Calculations with PW91 in GPAW are used to find the biaxial strain in the (0001) plane at which the band gap of NaNbO3 (R3c) comes to 2.639 eV, within 0.006 eV. Before these calculations, the structures were relaxed with PBEsol. Calculations can be run only at the settings 0, +0.8, +1.6 and +2.4 %, so the answer has to be taken from among these values.

The search starts at 0 %, with a result of 2.752 eV. The search began at the edge of the available settings, where the result came out too high. This leaves one direction open, and the run with +0.8 % gives 2.709 eV.

The last two results, joined by a straight line, reach the target at about +2.10 %. A run at +2.4 %, the nearest setting, gives 2.638 eV. Since this falls within the tolerance, the search is complete after three runs.